### Screening films with (001) faces by ionisation energy

The search covers 11 films with (001) faces and seeks an ionisation energy of 5.79 eV, within 0.20 eV, using PBE0@PBE in GPAW 26.7.0 for one candidate after another. The crystal structures come from an earlier relaxation with a different method, PBEsol.

Each candidate already has a calculated band gap from earlier work, listed here:

\begin{tabular}{lrrr}
\hline
candidate & crystal structure & film & band gap (eV) \\
\hline
KAgSiO3(001) & C2/c & 7.5 Å & 4.602 \\
Li4HN(001) & – & 10 Å, Li at the surface & 2.563 \\
WPbO4(001) & I4\_1/a & 8.9 Å & 4.983 \\
ZrO2(001) & – & 8 Å, O at the surface & 6.548 \\
SrF2(001) & Pnma & 11.1 Å & 8.820 \\
YNbO4(001) & P2/c & 13.1 Å & 6.136 \\
KAgCl2(001) & – & 11 Å, K at the surface & 3.756 \\
La2CdSnO6(001) & P2\_1/c & 6.0 Å & 4.245 \\
ZnP2(001) & – & 14 Å, P at the surface & 2.896 \\
BiS2(001) & C2/m & 13.2 Å & 2.418 \\
Na3SbSe4(001) & I-43m & 18.5 Å & 2.683 \\
\hline
\end{tabular}

For films with (001) faces, earlier results link a larger band gap to a higher ionisation energy in most cases. The choice of the next candidate follows this trend.

La2CdSnO6(001) comes first and gives 6.94 eV. Too high. A candidate with a smaller band gap follows, namely Na3SbSe4(001) at 2.683 eV, and yields 6.63 eV. That is too high, so the next candidate has a smaller band gap: BiS2(001), with a band gap of 2.418 eV. It gives 5.66 eV. The crystal therefore fits the target, which ends the search.